### Which of the films with (0001) faces has the wanted ionisation energy?

Among 17 films with (0001) faces, the one with an ionisation energy of 4.615 eV is to be found, to within 0.200 eV. The candidates are calculated one at a time in GPAW with PBEsol. Before the search is started, the known values of mean nearest-neighbour distance for the candidates are listed, taken from earlier calculations.

| candidate | crystal structure | film | mean nearest-neighbour distance (Å) |
|---|---|---|---|
| Ge15P2N18(0001) | – | 8 Å, P at the surface | 1.839 |
| B6As(0001) | R-3m | 7.9 Å | 1.745 |
| GaAs(0001) | R-3m | 6.7 Å | 2.397 |
| Al2O3(0001) | R-3c | 10.8 Å | 1.816 |
| Al2S3(0001) | R-3c | 10.9 Å | 2.348 |
| Na3Sb(0001) | P6_3/mmc | 14.2 Å | 3.089 |
| Rh2O3(0001) | R-3c | 6.9 Å | 1.968 |
| Te(0001) | – | 12 Å, Te at the surface | 3.043 |
| Bi(0001) | R-3m | 3.9 Å | 3.074 |
| SnO2(0001) | P3_221 | 6.3 Å | 1.974 |
| Sc2O3(0001) | P-3m1 | 11.1 Å | 2.102 |
| Na3P(0001) | P6_3/mmc | 17.5 Å | 2.876 |
| MgGeO3(0001) | R-3 | 9.2 Å | 1.903 |
| TiZnO3(0001) | R-3 | 9.2 Å | 1.890 |
| CO2(0001) | P3_121 | 6.1 Å | 1.316 |
| ZnSnO3(0001) | R-3 | 14.0 Å | 1.993 |
| Ga2Se3(0001) | P6_122 | 12.8 Å | 2.399 |

For films with (0001) faces, the mean nearest-neighbour distance and the ionisation energy have mostly moved in opposite directions in earlier results: a larger mean nearest-neighbour distance went with a lower ionisation energy. The next candidate is chosen on this basis.

First, MgGeO3(0001) is calculated, and a value of 5.853 eV is found. The value is too high. The next candidate is therefore Al2S3(0001), whose mean nearest-neighbour distance of 2.348 Å is larger, and 6.987 eV is found for it. For Al2S3(0001), the result moved away from the target rather than towards it. It can be seen that mean nearest-neighbour distance is not the only thing that matters. The search is therefore carried on. A larger mean nearest-neighbour distance should bring the value down, so Na3Sb(0001) is chosen, with 3.089 Å. Its result is 2.842 eV. A linear estimate from the last two results gives a mean nearest-neighbour distance of about 2.772 Å for the target. Among those left, Na3P(0001) is nearest with 2.876 Å. It gives 2.671 eV. The result for Na3P(0001) has moved away from the target, against the rule of thumb. So mean nearest-neighbour distance is not all that counts, and the search is continued. A smaller mean nearest-neighbour distance should bring the value up, so GaAs(0001) is chosen, with 2.397 Å. Its result is 4.501 eV. The crystal that was sought has thus been found.